**In-plane stress of Zn2CdS3 (I-4m2) as a function of biaxial strain in the (001) plane**

Exercise: at which biaxial strain in the (001) plane does the in-plane stress of Zn2CdS3 (I-4m2) reach -2.21 GPa, within 0.20 GPa? We answer this with Stillinger-Weber calculations in LAMMPS. Consider only -2, -1, +1 and +2 %, since runs at any other setting are not possible here.

Start with -1 %. The result is -1.17 GPa. The value so far is too high. Since more stretching needs more tensile stress, the next setting is -2 %. It gives -2.23 GPa. This lies within the tolerance, and the search ends.